**Which value of the biaxial strain in the (001) plane brings SiO2 (rutile) to the wanted phonon-limited electron mobility at 300 K normal to the strained plane**

I wanted to find the biaxial strain in the (001) plane at which SiO2 (rutile) has a phonon-limited electron mobility at 300 K normal to the strained plane of 369.4 cm²/(V s) (tolerance 6.0 cm²/(V s)), so I ran Quantum ESPRESSO 7.5 with PBEsol at several settings. Mobilities combine HSE06 bands (VASP) with GGA electron–phonon couplings (Quantum ESPRESSO). The settings available to me are 0, +0.8, +1.6 and +2.4 %, and nothing in between.

The first calculation was at 0 %. It came out at 438.6 cm²/(V s). The value from my first run was too high, and that run had used the last setting available in that direction. That left one side only, so I tried +1.6 % and got 372.4 cm²/(V s). That falls within the tolerance, so I did not need further runs. It took two runs in all.